Among 10 crystals that contain tungsten, one is sought whose density is 10.8 g/cm³, within 0.4 g/cm³. Each candidate is calculated in turn, using PBEsol in VASP.

The mean atomic mass is already known for all candidates. It is given in the table below.

```
candidate,structure,mean atomic mass (u)
Ta3W,Fm-3m,182
TaWN2,Amm2,98
Ba2FeWO6,Fm-3m,61
TiWO5,Pmn2_1,45
Sc2WN2O2,P-6m2,48
Hf3WMo2C3N3,P31m,82
Hf5W3Si6Ge2,Pmm2,110
TiWC,P3m1,81
AlWB3,Cm,49
Hf2WMoO10,Pm,57
```

Among crystals that contain tungsten, the mean atomic mass and the density mostly rise together. So a higher mean atomic mass points to a higher density. This guides the next choice. First, TiWO5 is calculated. The result is 5.6 g/cm³. This falls short of the target. The next crystal, TaWN2, has a higher mean atomic mass of 98 u. Its result is 15.7 g/cm³. A linear estimate from the last two results places the target near a mean atomic mass of 72 u. The closest remaining candidate is TiWC (81 u). It gives 11.0 g/cm³. TiWC meets the target of 10.8 g/cm³ with 11.0 g/cm³. The search took three runs.